Looking through crystals that contain titanium for a given maximum zone-centre phonon frequency without LO shift

Among 14 crystals that contain titanium, we want the one that reaches a maximum zone-centre phonon frequency without LO shift of 369 cm⁻¹, within 20 cm⁻¹. We compute the maximum zone-centre phonon frequency without LO shift with PET-OMAD-S in UPET 0.3.1, one crystal after another.

For each candidate, the mean atomic mass is already known. Here it is:

```
candidate    structure  mean atomic mass (u)
TiMoN           Pmn2_1                  52.6
ZrTi4N5           I4/m                  35.3
BaCaTi2O6        Fm-3m                  36.9
Ti3VSi2Ge2          Pm                  49.5
Ti2N              R-3m                  36.6
TiCu            P4/nmm                  55.7
Ti2NbAl10W3       P4mm                  63.1
TiAgSi2         P4/nmm                  53.0
HfTiSi4N8           Pm                  32.2
Ti3V3Al2C4        P3m1                  33.2
TiO2              Pnma                  26.6
HfTi2TaN4         P3m1                  63.9
Ti3Zn4W3          Amm2                  95.7
TiTa2VC4          C2/m                  63.6
```

If we look at earlier results for crystals that contain titanium, a higher mean atomic mass mostly comes with a lower maximum zone-centre phonon frequency without LO shift. We choose the next candidate with that in mind. We try TiO2 first and find 843 cm⁻¹. That lands too high. We choose HfTi2TaN4, which has a higher mean atomic mass of 63.9 u, and get 694 cm⁻¹. Since we're above the target, we try Ti3Zn4W3, with its higher mean atomic mass of 95.7 u. It gives 359 cm⁻¹. That matches what we want, so this crystal is our answer.